Among 8 films that contain germanium, which one comes to an electron affinity of 4.295 eV, within 0.080 eV? To find out, WC calculations are run in SIESTA, one crystal at a time.

For each candidate, the mean nearest-neighbour distance is already available from earlier work. The table lists them.

```
candidate          crystal structure                     film  mean nearest-neighbour distance (Å)
Ge4SnTe4S(11-20)                 R3m                    4.2 Å                               2.7084
GeSnTe2(110)                  P4/mmm                    6.1 Å                               2.8262
ZnCu2GeSe2S2(110)             Pmn2_1                   10.0 Å                               2.2878
Si2GeC(11-20)                   P3m1                    6.8 Å                               2.0091
MgGeSb2(11-20)                  P3m1                    4.4 Å                               2.6256
GeO2(0001)                    P3_121                    7.5 Å                               1.7813
GeSnO4(100)                     Cmmm                    6.5 Å                               1.9184
Mg3Ge2O5(001)                      –  10 Å, Ge at the surface                               2.0760
```

To choose among the candidates, we use what earlier results show for films that contain germanium: a larger mean nearest-neighbour distance mostly comes with a smaller electron affinity.

Candidate 1 is Mg3Ge2O5(001). The calculation gives 3.026 eV.

Too low, so a smaller mean nearest-neighbour distance is wanted next. GeO2(0001), with 1.7813 Å, gives 5.648 eV.

The linear estimate from the last two results is a mean nearest-neighbour distance of about 1.9334 Å. The closest remaining candidate is GeSnO4(100) (1.9184 Å). It gives 7.189 eV.

Contrary to the rule of thumb, GeSnO4(100) lands further from the target. The mean nearest-neighbour distance is clearly not all that counts. We continue. Since the value lies above the target, we take Si2GeC(11-20), whose mean nearest-neighbour distance is larger at 2.0091 Å. Its result is 4.303 eV.

The result is within the tolerance. This is the crystal we were searching for.